### Adjusting the mean nearest-neighbour distance of Zn5TeSe2S2 (R3m) by varying the biaxial strain in the (10-10) plane

At which biaxial strain in the (10-10) plane does the mean nearest-neighbour distance of Zn5TeSe2S2 (R3m) reach 2.431 Å, within 0.001 Å? This is answered by calculations with Stillinger-Weber in LAMMPS 22 Jul 2025. The possible settings for a run are limited to 0, +0.8, +1.6 and +2.4 %, so the answer has to be found among these values.

The first run, at +2.4 %, gives 2.441 Å. The value so far is too high. Since stretching a crystal usually moves its atoms apart, the next run moves to +1.6 %, which gives 2.436 Å.

A straight line through the last two runs reaches the target at about +0.80 %. The nearest available setting is +0.8 %, which gives 2.431 Å. With this the target of 2.431 Å is met within the tolerance, and the search is complete.